## Finding the biaxial strain in the (100) plane that gives GaIn2SbAs2 (Cm) a set volume per atom

At which biaxial strain in the (100) plane does GaIn2SbAs2 (Cm) reach a volume per atom of 28.88 Å³, within 0.05 Å³? PBEsol calculations in VASP answer this. Runs can be made at -0.8, 0, +0.8 and +1.6 % only.

At 0 %: 28.25 Å³.

Because stretching a crystal usually gives it more volume, a value that is too low calls for +1.6 %. Result: 28.87 Å³. This matches 28.88 Å³ within the tolerance. The search ends after two runs.